### Finding a crystal with a given density among crystals that contain hydrogen

Among 14 crystals that contain hydrogen, I searched for one whose density is 4.06 g/cm³ to within 0.20 g/cm³. Each candidate was calculated separately with PET-OMat-S in UPET.

The candidates and their known mean atomic mass are as follows.

| candidate | structure | mean atomic mass (u) |
|---|---|---|
| BaScSiH | P-6m2 | 52.84 |
| SrCaMg2H8 | P-3m1 | 15.36 |
| ZnInH3 | cubic perovskite | 36.64 |
| KVH3 | cubic perovskite | 18.61 |
| LuH2 | fluorite | 59.00 |
| NaLiMg2Pd2H6 | P-3m1 | 24.79 |
| PbHF | half-Heusler | 75.74 |
| Ba8Sb4H2O | I4/mmm | 106.91 |
| LaH2 | rutile | 46.98 |
| Mg3ReH7 | P6_3/mmc | 24.20 |
| BaSiBH | P3m1 | 44.31 |
| Na5Sb5P6H2 | Cm | 50.65 |
| Er2H2C | I-4m2 | 69.71 |
| ZnSnH6 | Imma | 23.77 |

Among crystals that contain hydrogen, earlier results indicate that a higher mean atomic mass usually comes with a higher density. This tells me which candidate to try.

My first calculation was for ZnSnH6. It gave 2.65 g/cm³.

Since the value falls short of the target, I took BaSiBH, whose mean atomic mass is higher at 44.31 u. The result was 4.52 g/cm³.

From a straight line through the last two results, the target lies at a mean atomic mass of about 39.26 u. The run for ZnInH3, the nearest remaining candidate at 36.64 u, gave 5.22 g/cm³.

Contrary to the rule of thumb, ZnInH3 lies further from the target. The mean atomic mass is evidently not all that counts, and I went on with further candidates. Since the value exceeds the target, I took Mg3ReH7, whose mean atomic mass is lower at 24.20 u. The result was 4.10 g/cm³.

With this result inside the tolerance, I have found the crystal, after four runs.